I want to find the biaxial strain in the (001) plane at which GaBAs2 (P-4m2) has a strain normal to the plane of -1.43 %, within 0.20 %. For this I use r2SCAN in GPAW. For this question I work with the settings -2.4, -1.2, +1.2 and +2.4 % only, because those are the ones at which a run can be done.

To start, I take -1.2 % and get 0.76 %. The value so far is too high. Since a crystal that is stretched in a plane usually gets thinner across it, I move to +2.4 %, which gives -1.55 %. This is near enough to -1.43 %, and the search is finished.